### The formation energy across crystals that contain tantalum: a search for a set value

The aim is to identify, among 13 crystals that contain tantalum, a crystal whose formation energy is -0.55 eV/atom within 0.10 eV/atom. Candidates are calculated sequentially with LDA, using SIESTA.

The table below lists the mean nearest-neighbour distance of each candidate, taken from earlier calculations.

| candidate | structure | mean nearest-neighbour distance (Å) |
|---|---|---|
| HfTaGe2 | P4/mmm | 2.6171 |
| TaMo | P4/nmm | 2.7306 |
| Na2TaNbO6 | R-3 | 2.0389 |
| TaW14Mo | I-42m | 2.5682 |
| Ca2TaBiO6 | P4/mmm | 2.1945 |
| TaPtAs2Cl2 | Pm | 2.4810 |
| Sc2TaNbO8 | Immm | 1.9785 |
| Ti3Ta3Al2C4 | P-3m1 | 2.2324 |
| TaNbAl2O8 | Cm | 1.8502 |
| Ba2TaAlO6 | Fm-3m | 2.1237 |
| TaSnPbC | P3m1 | 2.3544 |
| TaNbP2 | Pc | 2.4993 |
| TaCo6W | P-6m2 | 2.4359 |

Among crystals that contain tantalum, a larger mean nearest-neighbour distance has in earlier results mostly gone with a higher formation energy, and the choice is made accordingly.

For the first candidate, Na2TaNbO6, the formation energy comes out as -3.06 eV/atom. This is below the target, so a crystal with a larger mean nearest-neighbour distance is taken next: TaPtAs2Cl2, with a mean nearest-neighbour distance of 2.4810 Å. It gives -0.58 eV/atom. The result agrees with the target of -0.55 eV/atom within the tolerance, and this crystal is therefore the one that was sought.